The aim is to establish the share of Cu replaced by Ag for which the lattice parameter a of Cu3Rh (Cmmm) lies within 0.0400 Å of 5.4445 Å. To this end, runs at several settings were made with PET-OMat-S in UPET. Calculations can be performed only at the following settings: 0, 33.3, 66.7 and 100 %.

The first run, at 0 %, gives 5.2778 Å.

The next run uses 66.7 % and gives 5.5671 Å. It was chosen because the first run, at a setting at one end of the range, had given a value that was too low, which left only settings on one side.

According to a straight line through the last two points, the target lies at about 38 %. Of the available settings, 33.3 % is nearest. It yields 5.3651 Å.

No available setting meets the tolerance. The results for 33.3 % and 66.7 %, which are neighbours, enclose the target of 5.4445 Å, and linear interpolation between them places it at about 46 %. The nearest result is that of 33.3 %, namely 5.3651 Å.